Task: find which of 12 crystals that contain nickel has a volume per atom of 10.101 Å³, within 0.300 Å³. The volume per atom is calculated for one candidate at a time with PBE in the unnamed plane-wave code.

Values of mean atomic mass, available for all candidates, are given in the following table.

```
candidate     structure  mean atomic mass (u)
CoNiGe2          Pmc2_1                  65.7
Al6CoNi3Ru2        Cmmm                  49.9
MnFeNi             Fmm2                  56.5
Al3NiRu2           Pmmm                  57.0
Fe4Ni              I4/m                  56.4
TiNiO3              R-3                  30.9
Fe6Co5Ni           Pmmm                  57.4
Co2Ni2SiGe3          Pm                  60.2
Ni3SnPbS2          R-3m                  80.9
MnNi3        Cu3Au type                  57.8
Zn2Ni2SbAs         P4mm                  74.1
ZnNiSn8            C222                 107.4
```

In earlier results for crystals that contain nickel, mean atomic masses and volumes per atom mostly moved in the same direction: a higher mean atomic mass, a larger volume per atom. This trend guides the selection here.

The search begins with MnFeNi, for which the result is 11.050 Å³. Above target. The next candidate, Al6CoNi3Ru2, has a lower mean atomic mass of 49.9 u and returns 12.528 Å³. The value for Al6CoNi3Ru2 went the wrong way, which shows that mean atomic mass is not all that counts. The search proceeds. Since the result is above target, TiNiO3 is chosen for its lower mean atomic mass of 30.9 u. It gives 10.225 Å³. This is the crystal that was looked for, and the search ends.